We look for the biaxial strain in its plane at which GaTe (single layer) has a mean nearest-neighbour distance of 2.5545 Å. A deviation of up to 0.0010 Å is accepted. The calculations use PBEsol in GPAW. The available settings are limited to -1, 0, +1 and +2 %.

A first calculation at 0 % yields 2.5506 Å.

At this point the value is too low. The relevant fact is that stretching a crystal usually moves its atoms apart. This points to +2 % as the next setting. The run gives 2.5640 Å.

A straight line through the two latest runs suggests about +0.6 %. The run is made at +1 %, the closest available setting. It gives 2.5573 Å.

No available setting meets the target. The results for 0 % and +1 % lie on either side of 2.5545 Å. Both miss the tolerance. The closest is +1 %, which gives 2.5573 Å. Straight-line interpolation puts the target at about +0.6 %.